The aim of this search is to find which of 13 crystals that contain tungsten has a density of states near the Fermi level of 0.886 states/eV per atom, within 0.007 states/eV per atom. The density of states near the Fermi level is calculated with LAK in VASP for one candidate at a time. The crystal structures were not relaxed with the method used for the properties but, in a preceding step, with PBE. The table below lists the candidates together with their mean atomic mass, which is already known.

```
candidate         mean atomic mass (u)
TaNb2WC4 (R3m)                    74.8
Nb2WMo2 (I4/mmm)                 112.3
Ta4WC5 (R-3m)                     96.8
HfWMo2N4 (P2/m)                   76.3
Hf3Ga2W3 (R32)                   153.3
TaWC2 (R-3m)                      97.2
WSiC2 (P6_3mc)                    59.0
WSiC2 (P3m1)                      59.0
HfW3C4 (P-43m)                    97.3
NbW5 (Cmmm)                      168.7
WMoN2 (Imm2)                      77.0
Nb4WC5 (R-3m)                     61.6
TiWO5 (Amm2)                      44.5
```

Among crystals that contain tungsten, earlier results show that those with a higher mean atomic mass mostly also have a higher density of states near the Fermi level. This trend guided the choice of candidates.

The first calculation is made for WMoN2 and gives 0.514 states/eV per atom. Since the result lies below the target, the next candidate should have a higher mean atomic mass. This is Hf3Ga2W3, with 153.3 u, and its calculation gives 0.885 states/eV per atom. This crystal therefore meets the target of 0.886 states/eV per atom, and no further candidates need to be examined.